The question here is at which biaxial strain in the (100) plane the minimum direct gap of GeO2 (rutile) comes within 0.030 eV of 2.465 eV. I answered it with G0W0@PBEsol calculations in VASP. For the structures I relied on a prior relaxation with PBE. Calculations are possible at 0, +0.8, +1.6 and +2.4 % only, and at no other setting.

My first run was at 0 %, and the result is 3.048 eV. The first run was at an extreme setting and gave a value that was too high. Only settings on one side of it remain, so I continued with +0.8 %, which gives 2.866 eV.

A straight line through the last two runs reaches the target at about +2.56 %. The nearest setting available is +2.4 %, which gives 2.458 eV. I accepted this value, since it lies within the tolerance, and made no further runs.